# The volume per atom of Sr2IrS2O2 (I4/mmm) as a function of pressure

For Sr2IrS2O2 (I4/mmm), the volume per atom depends on the pressure. We look for the setting that gives 16.78 Å³, within 0.07 Å³, using PBE in CP2K. Only a fixed set of settings can be run: 0, 2.5, 5 and 7.5 GPa.

We start at 0 GPa. The result is 18.23 Å³. Here the result is too high. Since pressure lowers the volume per atom, we can tell where to look rather than guess. The next run uses 2.5 GPa, and it yields 17.65 Å³.

The last step went the right way but not far enough. The next run goes further, to 5 GPa, and gives 17.18 Å³. A linear estimate from the last two runs puts the target at about 7.1 GPa. The closest setting we can use is 7.5 GPa, and it gives 16.78 Å³. This is within the tolerance of the target, so the search ends after four runs.